Using PBE in VASP 6.6.1, I look for the share of Si replaced by Ti at which SiO2 (P3_121) reaches a refractive index of 1.922, within 0.020. Runs are available at 0, 33.3, 66.7 and 100 % and at no other settings.

Starting at 33.3 %, I get 1.682. The value falls short of the target. With only one run I cannot tell which way to go, so I try 0 %, which gives 1.555. A straight line through the last two runs reaches the target at about 96 %. The nearest available setting is 100 %, which gives 1.912. This meets the target within the tolerance, which ends the search after three runs.